The aim is to find which of 13 crystals that contain selenium has a minimum direct gap of 2.558 eV, within 0.080 eV, calculating one candidate at a time with LAK in VASP 6.6.1. All structures come from an earlier relaxation with PBE. Below, each candidate is listed with its known mean atomic mass.

| candidate | mean atomic mass (u) |
|---|---|
| Pb2TeSe (R-3m) | 155.2 |
| MgZnSe2 (R3m) | 61.9 |
| MgPb3Se4 (R-3m) | 120.2 |
| SrPSe3 (P2_1/c) | 71.1 |
| Pb2SeS (R-3m) | 131.4 |
| Na2SeO4 (Fddd) | 27.0 |
| HgPbTeSe (R3m) | 153.6 |
| Zn3CdSe2S2 (Cmm2) | 66.3 |
| SnPb2Se3 (P-3m1) | 128.3 |
| Be2CdHgSe4 (P3m1) | 80.9 |
| Cd3TeSeS (Imm2) | 96.0 |
| ZnCd3Te3Se (R3m) | 108.0 |
| Zn4BeSe5 (I-4m2) | 66.5 |

Guiding the choice is a rule from earlier results for crystals that contain selenium: as mean atomic mass rises, minimum direct gap mostly falls.

1. A first calculation on ZnCd3Te3Se yields 1.025 eV.
2. Since the result is too low, MgZnSe2 is chosen next for its lower mean atomic mass of 61.9 u, and it gives 2.532 eV.

This crystal is the one that was looked for, and the search ends here.